The question is at which biaxial strain in the (010) plane the density of Hf2SnPbO6 (Amm2) reaches 9.01 g/cm³, within 0.02 g/cm³. I answered it with SevenNet-0 calculations in SevenNet 0.13.0. Only -1, 0, +1 and +2 % are available as settings for the runs, so intermediate values can't be checked directly.

First run: +2 %, giving 8.69 g/cm³. The value so far is too low. Since stretching a crystal usually lowers its density, the next setting to try is 0 %, which gave 8.90 g/cm³. Drawing a straight line through the last two results puts the target at roughly -1.0 %. The closest available setting, -1 %, gives 9.01 g/cm³. That's within the tolerance, so the search is done.